The ionisation energy of films that contain arsenic: a targeted screening

The task is to find, among 15 films that contain arsenic, a crystal with an ionisation energy of 7.6 eV to within 0.1 eV. Each candidate is calculated in turn with LAK in VASP 6.6.1. All structures had previously been relaxed with PBEsol, a different method from the one used for the properties.

Earlier calculations provide the band gap for every candidate, as summarised below.

| candidate | crystal structure | film | band gap (eV) |
|---|---|---|---|
| BAs(110) | zinc blende | 13.5 Å | 0.8 |
| GaInAs2(100) | Pmn2_1 | 8.3 Å | 1.6 |
| GaIn4SbAs4(11-20) | R3m | 4.3 Å | 1.7 |
| NaBeAs(11-20) | P6_3/mmc | 5.7 Å | 1.6 |
| GaIn4As2P3(11-20) | R3m | 4.2 Å | 2.0 |
| BiAsO4(001) | I4_1/a | 5.8 Å | 3.3 |
| NaAsF6(001) | – | 8 Å, F at the surface | 6.3 |
| InAs(110) | – | 9 Å, As at the surface | 1.4 |
| Al5Sb3As2(11-20) | – | 11 Å, As at the surface | 1.7 |
| Ga5As4P(11-20) | R3m | 7.9 Å | 1.5 |
| B3BiSbAs(11-20) | P3m1 | 7.3 Å | 0.5 |
| Ga3In2As3P2(010) | Imm2 | 6.1 Å | 0.2 |
| Al3In2As2P3(11-20) | R3m | 8.1 Å | 1.8 |
| In2SbAs(110) | – | 9 Å, Sb at the surface | 1.0 |
| Al3BiAs2(100) | I-4m2 | 8.3 Å | 0.7 |

The choice of candidates was guided by earlier results for films that contain arsenic, in which a larger band gap mostly came with a higher ionisation energy. The search starts with GaIn4As2P3(11-20), for which the ionisation energy is 5.6 eV. The result is below the target, so BiAsO4(001), with a larger band gap of 3.3 eV, is calculated next and gives 7.6 eV. This is the crystal that was sought, and the search ends here.